# Finding the biaxial strain in the (001) plane at which VW2 (Fmmm) reaches a target mean nearest-neighbour distance

At which biaxial strain in the (001) plane does the mean nearest-neighbour distance of VW2 (Fmmm) come to 2.678 Å, within 0.002 Å? This was determined from MACE-MPA-0 calculations in MACE. Only the settings -1.6, -0.8, 0, +0.8 and +1.6 % are accessible in the present set of runs.

We started at 0 %, which gives 2.669 Å. This is too low. Since one run does not show which direction to take, a second run was made at -1.6 %, giving 2.686 Å. Linear estimation from the last two results places the target near -0.85 %, so we ran -0.8 %, which yields 2.678 Å. No further settings were tried, as this value falls within the tolerance. The search thus required three runs.